The pressure at which the lattice parameter a of Al3Ga3AsP5 (P1) attains 5.5684 Å, within 0.0030 Å, was located by means of GFN1-xTB calculations in tblite 0.8.0. Runs are available at 0, 0.5, 1, 1.5 and 2 GPa and at no other settings.

At 2 GPa, the initial run gave a value of 5.5579 Å. The value obtained so far was too low. Since pressure usually shortens the lattice parameters, the next run used 1 GPa, which gave 5.5819 Å. The last two results, joined by a straight line, point to about 1.56 GPa. A calculation at the nearest available setting, 1.5 GPa, gave 5.5697 Å. The result is within the tolerance, and no further runs were needed. In total the search took three runs.

The table below lists all runs described above in the order in which they were carried out.

| pressure (GPa) | a (Å) |
|---|---|
| 2 | 5.5579 |
| 1 | 5.5819 |
| 1.5 | 5.5697 |